Among 15 crystals that contain tellurium we look for a crystal whose maximum zone-centre phonon frequency without LO shift is 238.0 cm⁻¹ to within 10.0 cm⁻¹. Each candidate is calculated separately with PBEsol, using CP2K 2026.2.

The mean nearest-neighbour distance of each candidate is known from earlier calculations and is listed below.

```
candidate      structure  mean nearest-neighbour distance (Å)
AlGaCu2Te2Se2         C2                               2.4708
LiInTeO             Pmm2                               2.2920
GeBiSbTe4          I-4m2                               3.0203
AlAuTe2            I-42d                               2.6787
GeBi2Te4           I-4m2                               3.0404
Sr4Te3Se           Pm-3m                               3.2724
HgZnTe2             P3m1                               2.7081
Ga2PbTe4           I-4m2                               2.7871
Ge4SnTe2S3           R3m                               2.7425
SnPb3TeSe3            Cm                               3.0162
ScCuTeS             Pmm2                               2.4445
AlInTe3         P6_3/mmc                               2.8001
AlAgTe2             P3m1                               2.7525
Pb4TeSeS2           P3m1                               2.9292
Sc2SnTe            I-42d                               2.8252
```

For crystals that contain tellurium, earlier results suggest that a larger mean nearest-neighbour distance usually comes with a lower maximum zone-centre phonon frequency without LO shift, so the choice follows that trend.

1. The calculation for AlAuTe2, the first candidate, gives a maximum zone-centre phonon frequency without LO shift of 301.8 cm⁻¹.
2. This is too high, so a crystal with a larger mean nearest-neighbour distance is taken next: Sc2SnTe, with 2.8252 Å. It gives 229.0 cm⁻¹.

Its result lies within the tolerance, so this is the crystal that was looked for.